Using VASP 6.6.1 with PBE, we search for the biaxial strain in the (001) plane at which the volume per atom of TiSi (Pnma) comes to 14.905 Å³ within 0.020 Å³. We can run calculations at -2.25, -1.5, -0.75 and 0 %, and at no other settings.

The first run, at -0.75 %, gives 14.742 Å³.

It is well established that stretching a crystal usually gives it more volume. With the current value too low, the sensible next choice is 0 %, and it yields 14.909 Å³.

Since this lies within the tolerance, no further runs are needed.

By interpolation between the runs, 14.905 Å³ itself corresponds to about -0.018 %.